# Tuning the band gap of CdSe (zinc blende) through the pressure

To find the pressure at which CdSe (zinc blende) attains a band gap of 0.665 eV, within 0.008 eV, we performed a series of PBE+D3 calculations with CP2K. Since runs are possible only at 0, 1.5, 3 and 4.5 GPa, the answer is restricted to these values.

We began at 1.5 GPa, where the calculation yields 0.616 eV. The value is below the target, but a single point cannot reveal which way to move, so a further calculation at 4.5 GPa was performed. It gives 0.713 eV. A straight line through the last two results reaches the target at about 3.0 GPa. The nearest available setting is 3 GPa, which gives 0.667 eV. The result is thus within the tolerance, and the search concluded after three runs in total.